This entry records a search for the pressure at which TaNbV2Si4 (Pmmm) has a mean nearest-neighbour distance of 2.524 Å, to within 0.002 Å. All runs use PBEsol in GPAW 26.7.0. No settings other than 0, 4, 8 and 12 GPa could be computed in this series.

The initial run at 0 GPa returned 2.538 Å. It is known that pressure usually brings the atoms closer together. As the present value is too high, the search moved to 8 GPa, which gave 2.514 Å. A straight line through the last two runs reaches the target at about 4.7 GPa. The nearest available setting, 4 GPa, gave 2.525 Å. The run at 4 GPa gives 2.525 Å, which satisfies the target. This concludes the search, which required three runs.